We search 9 crystals that contain lead for one with a maximum zone-centre phonon frequency without LO shift of 258 cm⁻¹ (to within 20 cm⁻¹), calculating candidates one by one with PBEsol in VASP.

For each candidate, the volume per atom is already known from earlier calculations:

```
candidate   structure  volume per atom (Å³)
MnPb        CsCl type                 20.66
TiSnPb2O6        Pmm2                 13.15
HgPbTeSe         Pmm2                 36.78
HfTiPb2O6        I4mm                 13.09
CdPbS2          P-4m2                 29.48
SrPt2PbO6       P-6m2                 14.00
CsNaPb2Cl6     P4/mmm                 34.98
Si7Pb            Amm2                 22.01
Ba2TiPbO6        P4mm                 14.36
```

For crystals that contain lead, earlier results suggest that the maximum zone-centre phonon frequency without LO shift is mostly lower where the volume per atom is larger, and the search follows this trend. We start with Si7Pb, which gives 485 cm⁻¹. To bring the value down, the search moves to a larger volume per atom and takes CdPbS2 (29.48 Å³), which gives 259 cm⁻¹. With this result the crystal meets the target of 258 cm⁻¹, and we stop after two runs.